Among 15 germanium-doped crystals that contain nitrogen, I looked for a substitution energy of 2.349 eV to within 0.100 eV, calculating one candidate at a time with PBE in VASP.

Here is the change in volume per atom of each candidate, as found in earlier calculations.

| candidate | crystal structure | defect | change in volume (%) |
|---|---|---|---|
| Y2ScInN4 | I-4m2 | Ge-doped, cell of 32 atoms | 0.019 |
| In4SbP2N | P-4m2 | Ge-doped, cell of 32 atoms | 0.775 |
| Al2Ga2P3N | C2 | Ge-doped, cell of 32 atoms | 4.842 |
| Ga6AsN5 | P31m | Ge-doped, cell of 36 atoms | 0.963 |
| Ga4PN3 | P3m1 | Ge-doped, cell of 32 atoms | 0.422 |
| Si2N2O | Cmc2_1 | Ge-doped, cell of 30 atoms | 1.307 |
| V3Sb3N8 | R3 | Ge-doped, cell of 28 atoms | 9.060 |
| Al3AsN2 | Imm2 | Ge-doped, cell of 30 atoms | −0.508 |
| Al4GaInN6 | P3m1 | Ge-doped, cell of 36 atoms | 1.200 |
| Nb3Ga3N8 | Pm | Ge-doped, cell of 28 atoms | −0.151 |
| Si3N4 | I-43d | Ge-doped, cell of 28 atoms | 1.467 |
| Al2GaInN4 | I-4 | Ge-doped, cell of 32 atoms | 1.422 |
| Al3Ga3PN5 | P3m1 | Ge-doped, cell of 36 atoms | 0.898 |
| Al2GaN3 | Cm | Ge-doped, cell of 24 atoms | 2.425 |
| Mg4Si3SnN8 | C2 | Ge-doped, cell of 32 atoms | 1.380 |

In earlier results for germanium-doped crystals that contain nitrogen, a larger change in volume per atom is mostly paired with a higher substitution energy. I used that pattern to decide which candidate to try.

First up is Ge-doped Ga4PN3, with a substitution energy of 1.136 eV. Falling short of the target, I turned to a crystal with a larger change in volume per atom, Ge-doped Si3N4 at 1.467 %. It gives 2.397 eV. This crystal fits the target of 2.349 eV, and I stopped there after two runs.